Our aim is to find the thickness of a film with (11-20) faces at which NaBiS2 (R-3m) has a band gap of 2.33 eV, within 0.03 eV. To this end we carry out a series of revPBE+D3(BJ) calculations in VASP 6.6.1. The geometries entering these calculations come from a prior relaxation with r2SCAN. The calculations, however, can be carried out only at 4.1, 8.1, 12.2 and 16.3 Å, so any answer has to come from among these settings.

We begin at 8.1 Å, where the calculation yields 1.96 eV. The value is below the target, but from one run alone we cannot tell in which direction to go. A second run at 4.1 Å gives 2.35 eV. Since this is within the tolerance of the target, the search ends at this point.